The question is at which pressure the heat capacity at 300 K of LiF (rock salt) reaches 20.60 J/(K·mol of atoms), within 0.20 J/(K·mol of atoms). I answered it with PET-OMAD-S calculations in UPET. Calculations can only be done at 0, 5, 10, 15 and 20 GPa.

At 0 GPa, the first calculation gives 21.48 J/(K·mol of atoms).

The opening run was at the limit of the settings and gave too high a value. All other settings are therefore on the same side, and 10 GPa came next. It returned 19.35 J/(K·mol of atoms).

A linear estimate from the last two points puts the target near 4.1 GPa. The closest setting that can be run is 5 GPa, and it gives 20.53 J/(K·mol of atoms).

The value is acceptably close to 20.60 J/(K·mol of atoms), so no further runs are needed.